Finding a wanted Fermi velocity among crystals that contain germanium

Target: a Fermi velocity of 7.7 ×10⁵ m/s, within 0.3 ×10⁵ m/s. Candidates: 9 crystals that contain germanium. Each is calculated with PBEsol in GPAW 26.7.0, one at a time. The following table gives the mean nearest-neighbour distance of every candidate. The values come from earlier calculations.

```
candidate  structure  mean nearest-neighbour distance (Å)
PdGe       CsCl type                               2.7029
NbRuGe         P-6m2                               2.5846
InGe       CsCl type                               3.0415
TaSiGe          I4mm                               2.7103
InGe       NiAs type                               2.8747
TiTaGe2         P4mm                               2.6486
V2GeSn          P3m1                               2.5246
TaGeC2           R3m                               2.0252
TaGe          I4_1md                               2.6021
```

In earlier results for crystals that contain germanium, mean nearest-neighbour distance and Fermi velocity mostly rise together. We pick candidates with this in mind.

We start with V2GeSn, which gives 2.9 ×10⁵ m/s. The value is below the target, so we pick a larger mean nearest-neighbour distance. InGe (CsCl type) has 3.0415 Å and gives 12.4 ×10⁵ m/s. Linear estimate: a mean nearest-neighbour distance of about 2.7858 Å. Nearest candidate left: TaSiGe, with 2.7103 Å. Result: 7.6 ×10⁵ m/s. This meets the target of 7.7 ×10⁵ m/s. The search ends here.